Tuning the strain normal to the plane of HfTiNb2N4 (P2/m) by biaxial strain in the (001) plane

This search concerned the biaxial strain in the (001) plane needed for HfTiNb2N4 (P2/m) to reach a strain normal to the plane of 0.7 %, within 0.1 %. The strain normal to the plane was calculated with r2SCAN, using VASP. The calculations were restricted to the settings -1.5, -0.75, +0.75 and +1.5 %, and no other values were accessible.

At -1.5 %, the first run gave 1.4 %.

At this stage the result was too high. It is known that a crystal that is stretched in a plane usually gets thinner across it, so the search moved to -0.75 %. There the value was 0.7 %. This was within the tolerance, and the search ended there.